# Which pressure gives AlB7N8 (Cm) the wanted density

The task is to find the pressure at which AlB7N8 (Cm) has a density of 2.45 g/cm³, to within 0.02 g/cm³. The calculations use PET-OMat-S+D3(BJ) in UPET. Only the settings 0, 1, 2 and 4 GPa are available for runs.

The first run, at 1 GPa, gives 2.52 g/cm³. It is known that pressure raises the density. The value so far is too high, so the next run uses 0 GPa, with a result of 2.40 g/cm³. The search ends without a setting inside the tolerance. The results for 0 GPa and 1 GPa, which are neighbours, enclose the target of 2.45 g/cm³. Of these, 0 GPa comes closest with 2.40 g/cm³. Drawing a straight line between them gives about 0.4 GPa for the target.